Finding a crystal with a set Young's modulus among crystals that contain sulfur

The task is to find, among 11 crystals that contain sulfur, a crystal whose Young's modulus is 41.21 GPa to within 2.00 GPa. Each candidate is calculated separately using UPET with PET-OMat-S+D3(BJ). Earlier calculations already provide the formation energy of each candidate. I list these values here.

\begin{tabular}{lr}
\hline
candidate & formation energy (eV/atom) \\
\hline
ZrVSnS6 (P3m1) & -0.9866 \\
GaInS2 (P6\_3mc) & -0.6304 \\
Zn3Cd3Te5S (P3m1) & -0.4006 \\
InSbS (C2/m) & -0.3474 \\
Hf3Se2S4 (C2/m) & -1.5826 \\
W2Mo2SeS7 (Cm) & -0.9319 \\
Ga2In2TeSeS2 (P31m) & -0.4606 \\
LuVS4 (I4\_1/amd) & -1.2482 \\
Mg4Te2SeS (Pm) & -1.0482 \\
Zr2HfSe2S4 (Cm) & -1.5687 \\
Ca2Mg4Se3S3 (P2/m) & -1.6655 \\
\hline
\end{tabular}

To choose the next candidate, I relied on earlier results for crystals that contain sulfur: in these, a higher formation energy mostly comes with a lower Young's modulus.

The first candidate is W2Mo2SeS7, with a Young's modulus of 92.84 GPa. Since the result is too high, I moved to InSbS, whose formation energy is higher at −0.3474 eV/atom. The result is 30.46 GPa. From a linear estimate over the last two runs, the formation energy should be about −0.4481 eV/atom. The closest remaining candidate is Ga2In2TeSeS2 at −0.4606 eV/atom, which gives 36.60 GPa. Drawing a straight line through the two latest results suggests a formation energy of roughly −0.5456 eV/atom. The closest remaining crystal is GaInS2, at −0.6304 eV/atom, which yields 41.80 GPa. With this result, I have found the crystal I was looking for, after four runs.